### Picking a crystal by its longitudinal speed of sound from crystals that contain cobalt

Among 9 crystals that contain cobalt, which reaches a longitudinal speed of sound of 6.0 km/s to within 0.1 km/s? MACE 0.3.16 calculations with MACE-MPA-0, one candidate at a time, will tell. The candidates and their mean nearest-neighbour distances, as obtained in earlier calculations:

| candidate | structure | mean nearest-neighbour distance (Å) |
|---|---|---|
| MnCoTeSe | P3m1 | 2.579 |
| CoW7 | Cmmm | 2.708 |
| Co2NiIr | P4/mmm | 2.535 |
| Co8CN | Fm-3m | 1.990 |
| Fe3Co2Ni6Pt | Pm | 2.491 |
| Co4Pd | C2/m | 2.462 |
| Co2Ni | CdI2 type | 2.465 |
| TiCoBi | half-Heusler | 2.607 |
| YCoIr4 | Cmmm | 2.611 |

Among crystals that contain cobalt, a larger mean nearest-neighbour distance has mostly gone with a lower longitudinal speed of sound in earlier results, and the search uses this. The first candidate is MnCoTeSe, with a longitudinal speed of sound of 3.7 km/s. Since that is too low, Co8CN, with a smaller mean nearest-neighbour distance of 1.990 Å, is next. Result: 6.5 km/s. Too high, so next comes a crystal with a larger mean nearest-neighbour distance: Co4Pd, at 2.462 Å. It gives 5.7 km/s. The search for the target of 6.0 km/s ends without a result. Based on the results and the guiding rule, the mean nearest-neighbour distance should be between 1.990 Å and 2.462 Å. None of the untried candidates has a value there. The best result was 5.7 km/s, for Co4Pd.